Among 10 films with (11-20) faces, we looked for one with an electron affinity of 4.20 eV, allowing 0.10 eV, and evaluated the candidates one by one with LDA in CP2K. The crystal structures had been relaxed beforehand with PBE. The table below lists the band gap of each candidate, as known from earlier calculations.

```
candidate,crystal structure,film,band gap (eV)
MgPbSeS(11-20),R3m,6.1 Å,0.6
Al5AsP4(11-20),R3m,5.9 Å,0.3
Ga5As2P3(11-20),R3m,5.9 Å,0.4
Al2Ga3Sb5(11-20),R3m,8.8 Å,0.7
MgZnSe2(11-20),R3m,4.1 Å,2.7
YSc2AlN4(11-20),R3m,8.0 Å,1.5
Cs6IClO2(11-20),P-6m2,8.1 Å,1.1
Cd3TeSe2(11-20),P3m1,9.0 Å,1.2
Cu3Ag2BrCl4(11-20),R3m,7.9 Å,1.2
Ge2Sn(11-20),P-3m1,"4.3 Å, H-capped",1.6
```

Earlier results for films with (11-20) faces show that those with a larger band gap mostly have a smaller electron affinity, which guides the choice among these candidates.

For Cs6IClO2(11-20), the first candidate, the electron affinity is 1.44 eV.

This is too low, so we turned to a crystal with a smaller band gap: Al5AsP4(11-20), whose band gap is 0.3 eV, gives 5.29 eV.

The value is above the target, and the next candidate therefore has a larger band gap. For MgPbSeS(11-20), with 0.6 eV, the result is 4.15 eV.

The target, 4.20 eV, is thus matched within the tolerance, and the search ends with this crystal after three runs.